**Controlling the Fermi velocity of Ti2SiGe (C2/m) with the biaxial strain in the (010) plane**

The task is to find the biaxial strain in the (010) plane that gives Ti2SiGe (C2/m) a Fermi velocity of 3.66 ×10⁵ m/s within 0.01 ×10⁵ m/s. Each run is a PBEsol calculation in VASP. We can run the calculations at -3.6, -2.4, -1.2 and 0 % and at no other setting.

The first run is at -3.6 % and gives 3.83 ×10⁵ m/s. The opening run was at the limit of the settings and gave too high a value. All other settings are therefore on the same side, and -1.2 % came next. It returned 3.66 ×10⁵ m/s. The value is acceptably close to 3.66 ×10⁵ m/s, so no further runs are needed.